Goal: find the share of F replaced by Br at which the bulk modulus of RbF (rock salt) reaches 22.9 GPa, within 0.8 GPa. Calculations with PET-OMAD-S in UPET. The available settings are 0, 25, 75 and 100 %, and no others can be run.

At 100 % the result is 12.4 GPa.
Too low on the first run, which already used an extreme setting. The search can only continue on the opposite side. 75 % gives 15.2 GPa.
The last two runs put the target at about 6 % on a straight line. The closest setting, 0 %, gives 28.6 GPa.
A straight line through the last two runs reaches the target near 32 %. Nearest available setting 25 % gives 22.7 GPa.
The target is met within tolerance after four runs. No further runs.

Runs so far, in the order they were carried out:

```
share replaced (%),bulk modulus (GPa)
100,12.4
75,15.2
0,28.6
25,22.7
```